For CrAgSe2 (R3m), the volume per atom depends on biaxial strain in the (11-20) plane. The aim is a value of 21.2 Å³, within 0.1 Å³. The calculations are done with PET-OMat-S in UPET. The settings at which a calculation may be performed are restricted to -3, -1.5, 0, +1.5 and +3 %.

Start at 0 %. The result is 21.6 Å³. So far the result was too high. It is known that stretching a crystal usually gives it more volume. That pointed to -3 % as the next setting. The run gave 20.9 Å³.

Draw a straight line through the last two results. It meets the target near -1.7 %. The closest setting is -1.5 %, which gives 21.2 Å³. The target is met within the tolerance. That ends the search after three runs.

The table below lists every run. The runs appear in the order in which they were made.

```
strain (%)  volume per atom (Å³)
0                           21.6
-3                          20.9
-1.5                        21.2
```